Which biaxial strain in the (010) plane gives Si7Ge3SnC5 (Pm) the required strain normal to the plane

PBEsol calculations in VASP 6.6.1 locate the biaxial strain in the (010) plane that gives Si7Ge3SnC5 (Pm) a strain normal to the plane of 0.39 %, within 0.10 %. The setup permits calculations at -1.5, -0.75, +0.75 and +1.5 % and at no other settings.

We start at +1.5 % and obtain -0.61 %.

The current result is too low, and a crystal that is stretched in a plane usually gets thinner across it. The search therefore tries -0.75 % next and obtains 0.41 %. That meets the target of 0.39 % within the tolerance, and the search stops.